### A search of films with (001) faces for a given maximum atomic spin moment

Calculations with WC in SIESTA 5.4.2 are used to search 9 films with (001) faces for one with a maximum atomic spin moment of 4.03 μB, within 0.09 μB. Only one candidate is calculated at a time. The calculations were performed on structures previously relaxed with PBEsol. The density of states near the Fermi level of each candidate is known from earlier calculations and is listed in the table below.

```
candidate,crystal structure,film,DOS within 0.2 eV of the Fermi level (states/eV per atom)
Al3Fe2(001),I4/mmm,14.2 Å,0.8
NiPd(001),C2/m,17.3 Å,1.5
Ta2Fe7(001),–,"13 Å, Ta at the surface",1.0
MnS2(001),Pa-3,10.9 Å,0.7
MnCu2Sn(001),Cmcm,6.5 Å,0.5
Fe2CoPt(001),Cmcm,6.1 Å,0.8
MnSi(001),P2_13,6.7 Å,0.6
CoNi4(001),C2/m,15.7 Å,1.4
CoCu(001),P2/m,18.2 Å,0.9
```

For films with (001) faces, earlier results indicate that the maximum atomic spin moment is mostly smaller where the density of states near the Fermi level is higher. This trend is used in choosing the next candidate.

A first calculation is made for CoNi4(001), giving 1.70 μB. Since the result falls short of the target, the next candidate should have a lower density of states near the Fermi level. Fe2CoPt(001) is chosen (0.8 states/eV per atom), and 3.16 μB is obtained. This is too low, so a crystal with a lower density of states near the Fermi level is taken next: MnSi(001), whose density of states near the Fermi level is 0.6 states/eV per atom. It gives 2.93 μB. The rule of thumb is not followed by MnSi(001), whose result lies further from the target. Factors other than the density of states near the Fermi level must therefore play a part, and the search is continued. As the result is too low, MnCu2Sn(001) is taken next, its density of states near the Fermi level of 0.5 states/eV per atom being lower. The calculation gives 4.02 μB. The crystal sought has thus been found, after four runs.